Finding a prescribed bulk modulus within crystals of space group I-4m2 that contain arsenic

Among 10 crystals of space group I-4m2 that contain arsenic, we seek one with a bulk modulus of 51.99 GPa (within 0.80 GPa). Candidates are calculated singly, with PET-OMAD-S in UPET 0.3.1, until one meets this.

The table below lists the formation energy of each candidate, taken from earlier calculations.

```
candidate   formation energy (eV/atom)
Al3AsP2                        -0.5186
Ga2InAs3                       -0.2580
In3As2P                        -0.1960
In2CuAsS2                      -0.3795
Ga5SbAs2P2                     -0.2811
In3AsP2                        -0.1983
Ga3AsP2                        -0.3672
Al2GaSbAs2                     -0.2628
GaIn4SbAs4                     -0.1698
GaIn2SbAs2                     -0.1522
```

Since earlier results for crystals of space group I-4m2 that contain arsenic show the bulk modulus mostly to be lower when the formation energy is higher, the candidates are chosen with this in mind.

First, GaIn2SbAs2 is calculated, giving 49.47 GPa. Since the value falls short of the target, the next candidate should have a lower formation energy. This is In3As2P, at -0.1960 eV/atom, which yields 55.91 GPa. From the last two results, a straight line suggests a formation energy of about -0.1693 eV/atom. The remaining candidate closest to this is GaIn4SbAs4 (-0.1698 eV/atom), giving 52.23 GPa. The result fits the target, so this is the crystal in question. In all, three runs were made.